Target: a surface energy of 0.34 J/m², within 0.08 J/m². Candidates: 13 films with (11-20) faces. Method: r2SCAN in the unnamed code, one candidate per run. Earlier calculations give the mean nearest-neighbour distance of each candidate:

| candidate | crystal structure | film | mean nearest-neighbour distance (Å) |
|---|---|---|---|
| Al3InBAs5(11-20) | R3m | 7.9 Å | 2.34 |
| MgS2(11-20) | R-3m | 21.9 Å | 2.24 |
| CaClF(11-20) | P6_3/mmc | 3.9 Å | 2.38 |
| Ti2Pt2SiGe(11-20) | R3m | 6.2 Å | 2.48 |
| Si2GeC(11-20) | P3m1 | 8.7 Å | 2.00 |
| Cs3K2AgSb2(11-20) | R-3m | 9.3 Å | 3.23 |
| SrPdP(11-20) | P6_3/mmc | 10.2 Å | 2.61 |
| TiB2(11-20) | P6/mmm | 9.1 Å | 1.93 |
| Li4CuAuSb2(11-20) | R3m | 11.3 Å | 2.64 |
| Mg2Zn2SeS3(11-20) | P3m1 | 9.9 Å | 2.35 |
| InN(11-20) | wurtzite | 5.4 Å | 2.09 |
| MoSiC2(11-20) | P3m1 | 6.2 Å | 1.87 |
| Sn2SeS(11-20) | R-3m | 8.4 Å | 2.67 |

This trend holds for films with (11-20) faces in earlier results: a larger mean nearest-neighbour distance mostly means a lower surface energy. It guides the next choice.

The first candidate is CaClF(11-20). Its surface energy comes out at 0.43 J/m². Too high, so a crystal with a larger mean nearest-neighbour distance is tried: Ti2Pt2SiGe(11-20), at 2.48 Å, which gives 2.21 J/m². Against expectation, Ti2Pt2SiGe(11-20) moved the result away from the target. Mean nearest-neighbour distance is only part of the picture. The search continues. Since the value is too high, we try Cs3K2AgSb2(11-20). Its mean nearest-neighbour distance of 3.23 Å is larger. The result is 0.33 J/m². The tolerance is met. The search is complete after three runs.